Looking through crystals that contain zirconium for a given formation energy

This section describes a search among 11 crystals that contain zirconium for a formation energy of −2.578 eV/atom, allowing 0.100 eV/atom. Candidates are calculated one at a time with PBE in VASP 6.6.1.

The table below lists the mean nearest-neighbour distance of each candidate, as known from earlier calculations.

\begin{tabular}{lrr}
\hline
candidate & structure & mean nearest-neighbour distance (Å) \\
\hline
Zr2AlAsTe2 & P-4m2 & 2.845 \\
ZrHf3Ti2N6 & Pm & 2.199 \\
Zr3Hf2TiC2N4 & Amm2 & 2.251 \\
Zr2NbSiO8 & Cmmm & 1.918 \\
ZrAl2PbO6 & Imm2 & 1.985 \\
Li2ZrTeO6 & R3 & 1.972 \\
ZrTi3N2 & Amm2 & 2.117 \\
ZrO2 & rutile & 2.117 \\
ZrSiO4 & Fmmm & 1.736 \\
Zr2TiVSi4 & Pmmm & 2.596 \\
ZrNbGe2S8 & Immm & 2.421 \\
\hline
\end{tabular}

To guide the choice, we rely on earlier results for crystals that contain zirconium: in these, a larger mean nearest-neighbour distance is mostly found together with a higher formation energy. The search opens with ZrTi3N2, which gives −1.274 eV/atom. We are above the target, so a crystal with a smaller mean nearest-neighbour distance comes next. For ZrSiO4, with 1.736 Å, the value is −2.978 eV/atom. From a straight line through the two latest results, the target should be near a mean nearest-neighbour distance of 1.825 Å. The nearest candidate left is Zr2NbSiO8, at 1.918 Å, with a result of −2.893 eV/atom. Too low. Following the rule of thumb, we move to a larger mean nearest-neighbour distance and calculate ZrAl2PbO6 (1.985 Å), which gives −2.592 eV/atom. The result agrees with the target within the tolerance, so the search ends with this crystal.